It is to be determined at which biaxial strain in the (010) plane the density of NbW2Mo3 (C2/m) is 12.596 g/cm³, with a tolerance of 0.020 g/cm³. PET-MAD-S 1.6 calculations in UPET are used for this. Runs are possible at -1.6, -0.8, 0, +0.8 and +1.6 % and at no other settings.

A first run was made at 0 %, giving 12.826 g/cm³. Because stretching a crystal usually lowers its density, a value that is too high indicates on which side the next setting should lie. The run is therefore made with +0.8 %. It gives 12.704 g/cm³. According to a straight line through the last two points, the target lies at about +1.51 %. A run at the nearest setting, +1.6 %, yielded 12.586 g/cm³. This agrees with the target of 12.596 g/cm³ within the tolerance. The search is therefore completed, after three runs.